# Finding the biaxial strain in the (0001) plane that gives RbPb2PBr2 (P-6m2) the wanted strain normal to the plane

Using PBE in Quantum ESPRESSO, we look for the biaxial strain in the (0001) plane at which RbPb2PBr2 (P-6m2) has a strain normal to the plane of 1.303 %, give or take 0.100 %. Calculations are only available at the following settings: -2, -1, +1 and +2 %.

The first run, at −1 %, gives 0.643 %. So far the result is too low. We know that a crystal that is stretched in a plane usually gets thinner across it, and that points the search toward −2 %. The run with −2 % gave 1.283 %. That is inside the tolerance for a target of 1.303 %, so we stop after two runs.